We search 11 films that contain oxygen for an electron affinity of 4.245 eV, within 0.080 eV, calculating one candidate at a time with revPBE in SIESTA 5.4.2.

The table lists the band gap of every candidate, taken from earlier calculations.

| candidate | crystal structure | film | band gap (eV) |
|---|---|---|---|
| Ag6SeO2(111) | – | 8 Å, Se at the surface | 0.9 |
| TiO2(010) | Pnma | 3.7 Å | 3.3 |
| TiSnO4(010) | – | 10 Å, O at the surface | 1.4 |
| YTaO4(100) | I-4m2 | 8.0 Å | 3.5 |
| Nb2O5(100) | C2/m | 12.9 Å | 1.4 |
| Ag6SO2(111) | – | 8 Å, S at the surface | 0.9 |
| In2O3(0001) | R-3c | 4.9 Å | 1.3 |
| HfGeO4(10-10) | P6_3mc | 5.2 Å | 1.2 |
| NaBiO2(001) | C2/c | 7.2 Å | 1.3 |
| HfO2(001) | rutile | 4.8 Å | 2.8 |
| Ag2O(111) | – | 8 Å, O at the surface | 0.7 |

Earlier results on films that contain oxygen point to a trend: where the band gap is larger, the electron affinity is mostly smaller. This trend guides the choice. The first candidate is Ag2O(111). It gives 4.555 eV. We need a lower value, so we choose Ag6SeO2(111), with a larger band gap of 0.9 eV. Its result is 4.356 eV. Since the value lies above the target, we move to a larger band gap and take HfGeO4(10-10), at 1.2 eV. It yields 4.198 eV. This is the crystal we are looking for, so the search stops here.